A survey of crystals of space group P4mm that contain oxygen in search of a wanted mean nearest-neighbour distance

Which of 8 crystals of space group P4mm that contain oxygen has a mean nearest-neighbour distance of 1.975 Å, within 0.010 Å? We answer this by calculating candidates one by one with LAK in VASP.

Below we list the mean atomic mass of all candidates, which is already known.

```
candidate      mean atomic mass (u)
ZrTiPb2O6                     64.95
Ti2SiPbO6                     42.70
HfTiPb2O6                     73.68
TiNbPb2O6                     65.12
Ti2SnPbO6                     51.76
Ti2GePbO6                     47.16
WMoO6                         46.97
Li4ZrTiSi2O10                 21.28
```

Earlier results for crystals of space group P4mm that contain oxygen show that those with a higher mean atomic mass mostly have a larger mean nearest-neighbour distance. This guides the choice of the next candidate. The first candidate is ZrTiPb2O6, and its mean nearest-neighbour distance comes out as 2.071 Å. The value lies above the target, so the next candidate should have a lower mean atomic mass. We choose Ti2SnPbO6 (51.76 u) and obtain 1.981 Å. The result agrees with 1.975 Å within the tolerance, so this is the crystal that was sought.